This section reports on a search among 12 crystals of space group Cmmm for one with a longitudinal speed of sound of 8.5 km/s, with a tolerance of 0.2 km/s. Each candidate is calculated in turn with PET-OMAD-S in UPET 0.3.1.

Earlier calculations give the following values of the mean nearest-neighbour distance for the candidates.

```
candidate	mean nearest-neighbour distance (Å)
W2MoS3O6	2.0069
ZrHfNi4Si4	2.3711
Mg3ZnO4	2.1049
Li7Ge2	2.5788
Li7Sn2	2.7154
Ta3WS8	2.3941
TiSi	2.6261
TiVSi2	2.5028
Al4RuMo	2.6233
Li7Pb2	2.7682
Y2Sc4AlGaN8	2.1526
Hf2AlGa	2.9218
```

Among crystals of space group Cmmm, earlier results indicate that a larger mean nearest-neighbour distance mostly goes with a lower longitudinal speed of sound. The selection of candidates is guided accordingly.

1. The search started from Hf2AlGa, for which the calculated longitudinal speed of sound is 4.4 km/s.
2. As the value is too low, the search moved to a smaller mean nearest-neighbour distance, taking Y2Sc4AlGaN8 (2.1526 Å). The outcome was 8.4 km/s.

As this agrees with the target of 8.5 km/s, the crystal in question is the one sought, found after two runs.